This search looked for a formation energy of -1.948 eV/atom, within 0.100 eV/atom, among 12 crystals that contain lead. The formation energy was computed candidate by candidate with r2SCAN in the unnamed plane-wave code.

Each candidate's volume per atom, as obtained in earlier calculations, is given in the following table.

```
candidate	structure	volume per atom (Å³)
Ti2SnPbO6	P4/mmm	12.10
SnPb3Te2Se2	R3m	31.58
K2Ge2Pb2O7	P-3	17.65
HfTiPb2N4	Cm	16.95
Pb3TeSe2	C2/c	31.26
ScTaPb2O6	Fm-3m	13.44
Si4Ge4SnPbC2	Cm	19.57
LaTiAlPbO6	F-43m	11.51
PbSe2	Fd-3m	29.66
BaSn2PbO6	Amm2	13.92
Cd2PbSe2S	P-3m1	24.01
CsRbPb2Cl6	Pmn2_1	32.56
```

The search drew on earlier results for crystals that contain lead, in which a larger volume per atom mostly coincided with a higher formation energy.

For PbSe2, the first candidate, the result was -0.111 eV/atom. Above target, so the search moved to a smaller volume per atom: K2Ge2Pb2O7 (17.65 Å³) gave -1.765 eV/atom. The last two results, joined by a straight line, pointed to a volume per atom of about 16.32 Å³. Among the remaining crystals, HfTiPb2N4 was closest at 16.95 Å³, giving -0.806 eV/atom. The rule of thumb failed for HfTiPb2N4, whose result lay further from the target. The volume per atom was therefore not the whole story, and the search proceeded. Since the value exceeded the target, LaTiAlPbO6 was chosen for its smaller volume per atom of 11.51 Å³. Its result was -3.053 eV/atom. A linear estimate from the last two results placed the target near a volume per atom of 14.19 Å³. The closest candidate left was BaSn2PbO6, at 13.92 Å³, which gave -2.011 eV/atom. It matched -1.948 eV/atom within the tolerance, which identified it as the crystal looked for. The search took five runs.